### Target band gap for ZnSnF6 (Pm): a search over biaxial strain in the (100) plane

At which biaxial strain in the (100) plane does the band gap of ZnSnF6 (Pm) come to 4.947 eV, within 0.010 eV? Calculations with PBE0@PBE, run in GPAW, are used to settle this. The geometries entering the workflow had already been relaxed using PBE, not the method of the property calculations. Runs are possible only at the following settings: -4.5, -3, -1.5 and 0 %.

The initial run is made at 0 % and returns 4.742 eV. With the starting setting at the edge of what is available and its result below the target, the search can only proceed in one direction. It moves to -3 %, where the calculation returns 4.872 eV. The linear estimate from the last two runs is about -4.7 %. Taking the nearest available setting, -4.5 %, the calculation gives 4.949 eV. Since the result falls inside the tolerance, the search is complete after three runs.